The thickness of a film with (10-11) faces is sought at which the band gap of CaMg2Sb2 (P-3m1) comes to 1.408 eV, to within 0.010 eV. Runs use r2SCAN with VASP. The entries for this crystal cover 7.1, 10.6, 14.2 and 17.7 Å and no other settings.

Starting at 17.7 Å, the run gives 1.164 eV. A value below the target at the end of the range leaves only one direction open. The run with 10.6 Å comes next and gives 1.265 eV.

Right direction, not far enough: the next run is at 7.1 Å, giving 1.404 eV. With this run the target of 1.408 eV is reached within the tolerance, after three runs in all.